Finding the pressure at which ZnGeO3 (R-3) reaches a chosen band gap

In this example we ask at which pressure the band gap of ZnGeO3 (R-3) reaches 2.34 eV, within 0.01 eV. We answer the question with calculations using PBEsol+D3(BJ) in GPAW. The geometry of each crystal was fixed in advance by a relaxation with PBEsol. It should be kept in mind that runs are possible at 0, 1.5, 3 and 4.5 GPa and at no other settings.

To begin with, we try 0 GPa, and the result is 2.27 eV.

With the first run at an end of the range and its result too low, the remaining candidates lie on one side. 1.5 GPa is run next and gives 2.34 eV. The result meets the target of 2.34 eV within the tolerance, and no further runs are needed.